# Crystals that contain mercury: a search by effective electron mass

We look for a crystal with an effective electron mass of 0.217 mₑ, allowing 0.009 mₑ. There are 10 candidates, all crystals that contain mercury. The calculations use PBE in the unnamed code, one candidate at a time. The table below gives the minimum direct gap for each candidate. The values come from earlier calculations.

| candidate | minimum direct gap (eV) |
|---|---|
| HgPbS2 (P-4m2) | 1.0 |
| Mg2ZnHgO4 (Amm2) | 0.7 |
| K2HgSiSe4 (I-4) | 1.5 |
| HgPbS2 (P3m1) | 0.8 |
| ZnHgS2 (Cm) | 0.5 |
| Cd7HgSe2S6 (Cm) | 0.6 |
| Be3HgSeS3 (P3m1) | 1.2 |
| Ca2CdHgS4 (P3m1) | 0.9 |
| ZnHgSiTe4 (I-4) | 1.1 |
| CaHgGeSe3 (P-6) | 1.4 |

The rule for crystals that contain mercury is simple. A larger minimum direct gap mostly comes with a larger effective electron mass. So minimum direct gap guides the search. ZnHgS2 is calculated first. Its effective electron mass is 0.074 mₑ. This is too low, so we need a larger minimum direct gap. Cd7HgSe2S6 has 0.6 eV. Its result is 0.084 mₑ. Too low. Next is Mg2ZnHgO4, whose minimum direct gap is larger (0.7 eV). The result is 0.217 mₑ. This crystal fits. The search stops here.